### Matching a wanted ionisation energy within films with (001) faces

Target: an ionisation energy of 10.656 eV within 0.200 eV, among 11 films with (001) faces. Each candidate is calculated in turn with HSE06 in VASP 6.6.1. The structures used here are those relaxed with PBEsol. Earlier calculations give the following values of band gap for the candidates:

| candidate | crystal structure | film | band gap (eV) |
|---|---|---|---|
| SnF2(001) | P4_12_12 | 8.2 Å | 4.643 |
| KF(001) | rock salt | 21.2 Å | 6.734 |
| KCl(001) | rock salt | 15.6 Å | 6.247 |
| Ti2SO3(001) | – | 9 Å, S at the surface | 3.183 |
| HfTiO4(001) | P2/c | 10.1 Å | 3.708 |
| PbS(001) | rock salt | 8.9 Å | 1.428 |
| NaAsBrF5(001) | – | 8 Å, Br at the surface | 4.499 |
| PbSe(001) | rock salt | 12.3 Å | 1.354 |
| CO2(001) | P4_12_12 | 7.0 Å | 7.513 |
| NaBH4(001) | P4_2/nmc | 11.6 Å | 6.919 |
| YbH2(001) | Pnma | 9.8 Å | 3.772 |

Among films with (001) faces, those with a larger band gap have mostly had a higher ionisation energy in earlier results, and the choice of candidates follows this. Starting with YbH2(001) gives 5.034 eV. Too low, hence a larger band gap. NaBH4(001), at 6.919 eV, gives 7.701 eV. Since the value is too low, the search moves to a larger band gap: CO2(001) (7.513 eV), giving 10.548 eV. With the result inside the tolerance of the target, this crystal is the one sought. The search took three runs.